### Tuning the band gap of MgTe2 (Pa-3) by biaxial strain in the (111) plane

The question for MgTe2 (Pa-3) is which biaxial strain in the (111) plane puts its band gap at 1.624 eV, allowing 0.008 eV either way. We find out with HSE06@PBE calculations in GPAW. Before these calculations, the structures were relaxed with a different method, PBEsol. The settings available for the runs were -1.5, 0, +1.5 and +3 %, and no others.

The first run, at 0 %, gives 1.686 eV.

Since the value is too high and one run leaves the direction open, we add a run at −1.5 %, giving 1.622 eV.

The result at −1.5 %, 1.622 eV, is close enough to 1.624 eV, and the search ends after two runs.

To hit 1.624 eV exactly, interpolation between the runs suggests about −1.45 %.